The goal is a density of 4.75 g/cm³ for Si2Ge3Sn (P3m1), within 0.01 g/cm³. We vary the pressure and calculate with PBEsol in VASP. Calculations are available only at 0, 1, 2 and 3 GPa.

At 0 GPa, the result is 4.62 g/cm³. So far the value is too low. The next setting is 1 GPa, chosen because pressure raises the density. It gives 4.69 g/cm³. Drawing a straight line through the last two results points to about 1.9 GPa. At the nearest setting, 2 GPa, the result is 4.75 g/cm³. This is within the tolerance of the target, so the search stops.